### Crystals that contain aluminium screened by band gap

Aim: to find which of 9 crystals that contain aluminium has a band gap of 0.525 eV, within 0.040 eV. The band gap is calculated with BLYP+D3(BJ) in SIESTA, one candidate at a time.

The candidates with their known mean atomic mass are as follows.

| candidate | structure | mean atomic mass (u) |
|---|---|---|
| AlInBiAs | Pmm2 | 106 |
| AlP | zinc blende | 29 |
| Al2In6SbAsP6 | Cm | 70 |
| Al2In2BiSbAs2 | Pmm2 | 96 |
| Al2Ga2SbAs3 | Amm2 | 67 |
| AlGa3TlP5 | R3m | 60 |
| AlInSbAs | Pmm2 | 85 |
| AlGa3TlAs5 | R3m | 82 |
| AlIn3AsP3 | Aem2 | 67 |

Within crystals that contain aluminium, the mean atomic mass and the band gap have so far tended to move in opposite directions, those with a higher mean atomic mass mostly having a smaller band gap. This informs the selection.

1. The first candidate is Al2In2BiSbAs2, and its band gap comes out at 0.000 eV.
2. This is too low, so a crystal with a lower mean atomic mass is taken next: Al2In6SbAsP6, with 70 u. It gives 0.526 eV.

That identifies the crystal in question, and the search stops here.